For GeBiSbTe4 (P2/m), we look for the biaxial strain in the (100) plane that gives a volume per atom of 31.793 Å³ (within 0.030 Å³). Calculations with PBE in VASP 6.6.1 will tell us. We can only run the calculation at a fixed set of settings. These are 0, +1, +2 and +3 %.

We begin with a run at +1 %. It returns 31.615 Å³. Physics tells us that stretching a crystal usually gives it more volume. The value is too low, so we step to +2 %. The result is 31.798 Å³. That meets the tolerance. No further runs are needed. An interpolation between runs puts exactly 31.793 Å³ at roughly +1.97 %.